The target is an effective electron mass of 0.513 mₑ, within 0.010 mₑ. The candidates are 8 crystals that contain cadmium. Each is calculated in turn with PBE+D3(BJ) in VASP 6.6.1. The geometry of each crystal was first relaxed with PBE. The band gaps below are taken from earlier calculations, one per candidate.

| candidate | band gap (eV) |
|---|---|
| Mg4CdO5 (I4/m) | 2.27 |
| Cd5Pb3Te8 (Cm) | 0.97 |
| NaLi5CdCl8 (Immm) | 4.18 |
| Na4Li2CdCl8 (I4/mmm) | 4.16 |
| SrLi8CdB4O12 (P2/m) | 3.56 |
| Zn3Cd5Te8 (Cm) | 0.69 |
| Na2Li4CdCl8 (I4/mmm) | 4.19 |
| Li6CdCl8 (Fm-3m) | 4.21 |

We limit the rule to crystals that contain cadmium. For these, earlier results show that a larger band gap mostly means a larger effective electron mass. The next candidate is chosen accordingly.

1. The first calculation is for Mg4CdO5. It yields 0.290 mₑ.
2. Too low. The next candidate needs a larger band gap. We take Na4Li2CdCl8, at 4.16 eV. The result is 0.508 mₑ.

This crystal is the one we were looking for. The search ends.